Among 11 crystals of three elements, we search for one with a volume per atom of 15.579 Å³, within 0.600 Å³, calculating each candidate in turn with HSE06 in the unnamed plane-wave code.

The following table gives the known mean atomic mass of each candidate.

| candidate | structure | mean atomic mass (u) |
|---|---|---|
| ZrGeO4 | I4_1/a | 38.0 |
| HfTiSi | P-62m | 84.8 |
| AlAuTe2 | I-42d | 119.8 |
| HfTaGe | I4/mmm | 144.0 |
| CaTiF6 | Fm-3m | 25.2 |
| AlFeCo2 | Heusler | 50.2 |
| WMoN | Imma | 97.9 |
| VWB4 | Pmmm | 46.3 |
| InCuSn | half-Heusler | 99.0 |
| Ga4Sb3P | P-43m | 84.4 |
| CuAuSn | I4/mmm | 126.4 |

The search draws on a trend in earlier results for crystals of three elements. Those with a higher mean atomic mass mostly show a larger volume per atom.

The first candidate is AlAuTe2, and its volume per atom comes out at 29.982 Å³. To bring the value down, we try VWB4, with a mean atomic mass of 46.3 u, which is lower. It returns 8.178 Å³. A linear estimate places the target at a mean atomic mass of about 71.2 u. The candidate nearest to that is Ga4Sb3P, at 84.4 u, and it gives 26.589 Å³. A straight line through the last two results puts the target at a mean atomic mass of about 61.6 u. Of the remaining candidates, AlFeCo2 comes nearest with 50.2 u, and it gives 11.482 Å³. For a crystal that meets the target of 15.579 Å³, the results and the search rule call for a mean atomic mass from 50.2 u to 84.4 u. That is where the search stops, because no untried candidate falls in the range. The closest value so far, 11.482 Å³, belongs to AlFeCo2.